Calculations with PBE in the unnamed code, one candidate at a time, are to find which of 12 crystals of three elements has a density of 7.98 g/cm³ within 0.40 g/cm³. The table gives the known mean atomic mass of each candidate.

```
candidate     structure  mean atomic mass (u)
Au3Pd3Sn2          R-3m                143.45
Mg6ZnSe7           R-3m                 54.57
ScHF       half-Heusler                 21.65
TaCo2Ir          P4/mmm                122.76
Zr3Hf2N5           R-3m                 70.07
AlGaO3             R-3c                 28.94
RbK5S6             Amm2                 39.44
Hf4AlN3        P6_3/mmc                 97.87
Si2Sn3Pb3          P3m1                129.24
Ni4SiGe3             R3                 60.09
CaSnO3              R-3                 41.36
W2MoN3               Cm                 84.28
```

In crystals of three elements, as earlier results show, the density mostly rises with the mean atomic mass, being higher where the mean atomic mass is higher, and the choice follows this.

The search starts with Hf4AlN3, which gives 11.77 g/cm³. Too high. Moving to a lower mean atomic mass, the next candidate is Ni4SiGe3 (60.09 u), which gives 7.77 g/cm³. With this value inside the tolerance, the search is complete after two runs.